# Finding a crystal with a target maximum gap near the Fermi level among point defects in crystals that contain lanthanum

Here the search is over 12 point defects in crystals that contain lanthanum for a maximum gap near the Fermi level of 2.42 eV, allowing 0.10 eV. The calculations are done one at a time with PBE in the unnamed code.

From earlier calculations, the change in volume per atom of each candidate is already known:

```
candidate  crystal structure                                        defect  change in volume (%)
LaNbO4                I4_1/a                    Ti-doped, cell of 24 atoms                -0.604
La4Ti3O12                R-3                    Zr-doped, cell of 38 atoms                -1.355
NaLaO2              I4_1/amd                    Mg-doped, cell of 32 atoms                 1.039
LaYGeO5                   Pc                    As-doped, cell of 32 atoms                 5.381
LaCuO2                  R-3m                                      12.5% Zn                 0.595
LaPO4               I4_1/amd                    Cl-doped, cell of 36 atoms                 3.483
LaInCu2O4               C2/m  25% N, +2% biaxial strain in the (001) plane                 0.222
LaYTa2O8                  C2                    Zr-doped, cell of 48 atoms                -1.138
LaY4N5                  R-3m                     O-doped, cell of 30 atoms                -0.474
La2O3                  P-3m1                                       11.1% P                12.920
LaClO                 P4/nmm                     S-doped, cell of 48 atoms                 0.207
LaYAl2O6                 R32                    Si-doped, cell of 40 atoms                -0.804
```

In point defects in crystals that contain lanthanum, the change in volume per atom and maximum gap near the Fermi level have tended to move in opposite directions in earlier results: a larger change in volume per atom mostly means a smaller maximum gap near the Fermi level. That guides the search. For the first calculation I took Zr-doped LaYTa2O8. The result is 3.77 eV. The value is above the target. A crystal with a larger change in volume per atom is needed, so I took Cl-doped LaPO4 (change in volume per atom of 3.483 %), and it gives 2.14 eV. Drawing a straight line through the last two points, the target corresponds to a change in volume per atom near 2.689 %. The nearest remaining crystal is Mg-doped NaLaO2 (1.039 %), which gives 2.33 eV. This crystal matches the target within tolerance, which ends the search.